Sought here is the thickness of a film with (110) faces at which AlIr (CsCl type) attains a density of states near the Fermi level of 0.525 states/eV per atom, within 0.010 states/eV per atom, as calculated with PBE in SIESTA. All calculations use structures relaxed beforehand with PBEsol. Only the following settings are available for the runs: 6.3, 8.5, 10.6 and 12.7 Å.

The first run, at 10.6 Å, gives 0.320 states/eV per atom.

This is below the target, and one run does not show which way to go, so a second run is made at 8.5 Å. It gives 0.408 states/eV per atom.

At 6.3 Å, beyond the last setting in the same direction, the result is 0.518 states/eV per atom.

That is close enough to 0.525 states/eV per atom, so the search stops after three runs.